The question was at which share of Sb replaced by As the bulk modulus of GaSb (zinc blende) reaches 45.37 GPa, to within 0.80 GPa. I've tried to answer it with PBE calculations in VASP. We can run at 0, 25, 50, 75 and 100 %, but not at anything in between or beyond those.

A first calculation at 50 % came out at 51.36 GPa. Since the result is above the target and one run says nothing about the direction, I ran a second calculation at 100 %, which came to 60.09 GPa.

A straight line through the last two runs reaches the target at about 16 %. The nearest available setting is 25 %, which gave 48.18 GPa. Fitting a straight line to the last two runs points to about 7 %. The run at 0 %, as close to that as the settings allow, gave 44.97 GPa. That falls within the tolerance, so no further runs were needed.